I searched 8 crystals of space group P4mm that contain oxygen for a maximum zone-centre phonon frequency without LO shift of 652 cm⁻¹ within 8 cm⁻¹. The maximum zone-centre phonon frequency without LO shift of each candidate was computed individually with PBE+D3(BJ) in VASP. Earlier calculations provide the following values of the volume per atom for the candidates.

```
candidate  volume per atom (Å³)
ZrPbI2O2                   23.2
In2IBrO2                   21.0
ZnPb3O4                    18.4
AlBiO3                     11.8
MgSn3O4                    17.2
Sb2IBrO2                   21.3
BaZrI2O2                   24.6
KNbSb2O6                   15.8
```

Earlier results for crystals of space group P4mm that contain oxygen show that those with a larger volume per atom mostly have a lower maximum zone-centre phonon frequency without LO shift, and I used this to guide the choice. A first calculation for BaZrI2O2 gave 473 cm⁻¹. As the result was below the target, the next candidate needed a smaller volume per atom. ZnPb3O4, with 18.4 Å³, gave 477 cm⁻¹. This is too low, so I turned to a crystal with a smaller volume per atom: KNbSb2O6, whose volume per atom is 15.8 Å³. It gave 827 cm⁻¹. I estimated the required volume per atom at about 17.1 Å³ with a straight line through the last two points. MgSn3O4, at 17.2 Å³, was the closest match left and gave 628 cm⁻¹. The results and the search rule place the wanted crystal at a volume per atom between 15.8 Å³ and 17.2 Å³. Because no untried candidate lies in that range, the search ends here after four runs. Of the crystals computed, MgSn3O4 came nearest, at 628 cm⁻¹.